### Adjustment of the biaxial strain in the (001) plane for a chosen Fermi velocity of Ag3Pt (Cu3Au type)

To find the biaxial strain in the (001) plane that gives Ag3Pt (Cu3Au type) a Fermi velocity of 10.042 ×10⁵ m/s within 0.020 ×10⁵ m/s, I ran a series of r2SCAN calculations with VASP 6.6.1. I could run the calculations only at the following settings: 0, +0.75, +1.5 and +2.25 %.

I began at 0 %, which gave 9.726 ×10⁵ m/s. At the extreme setting used first, the result came out too low. This left settings on one side only, and the following run, at +1.5 %, gave 9.935 ×10⁵ m/s. From a straight line through the previous two runs, I estimated about +2.27 %. The nearest setting available was +2.25 %, where the value came out as 10.037 ×10⁵ m/s. Since this value lies within the tolerance, no further runs were needed, and the search took three runs in total.